This workflow searches for the biaxial strain in the (100) plane that brings the mean nearest-neighbour distance of GeBiSbTe4 (Cm) to 2.9754 Å (tolerance 0.0010 Å). Each run is a rev-vdW-DF2 calculation in Quantum ESPRESSO 7.5. Runs are possible at -3.6, -2.4, -1.2 and 0 % and at no other setting.

A first calculation at 0 % returns 2.9961 Å. At this point the result is too high. It is known that stretching a crystal usually moves its atoms apart, so the search moves to -2.4 %, obtaining 2.9761 Å. As this falls within the tolerance, the search is complete after two runs.